ScGa2InO6 (R3): finding the biaxial strain in the (0001) plane that gives a chosen minimum direct gap

I looked for the biaxial strain in the (0001) plane at which ScGa2InO6 (R3) has a minimum direct gap of 2.826 eV, allowing 0.010 eV either way, and used PBE in Quantum ESPRESSO for every run. The available settings are -1.5, -0.75, 0, +0.75 and +1.5 %. No runs are possible between or beyond these values.

At 0 %, the first run gave 2.708 eV. The value is too low, and one run alone does not show the direction. A second run at +1.5 % gave 2.554 eV. Following a straight line through the last two runs leads to about -1.15 %. The nearest available setting, -1.5 %, gave 2.826 eV. Since this lies within the tolerance, no further runs were needed. The search took three runs in total.